Tuning Sc2Al (P6_3/mmc) to a wanted lattice parameter a by varying the share of Al replaced by In

At what share of Al replaced by In does Sc2Al (P6_3/mmc) reach a lattice parameter a of 4.903 Å, to within 0.002 Å? Calculations with r2SCAN in VASP can settle this. The choice is limited to 0, 8.33, 16.67 and 25 %, so any answer has to be one of those.

The first run, at 0 %, gives 4.891 Å.

The first run already used the setting at the end of the range, and the value came out too low. That leaves only the settings on one side to try, so the next run was 8.33 %. It gave 4.904 Å. That meets the target within the tolerance, and the search ends here.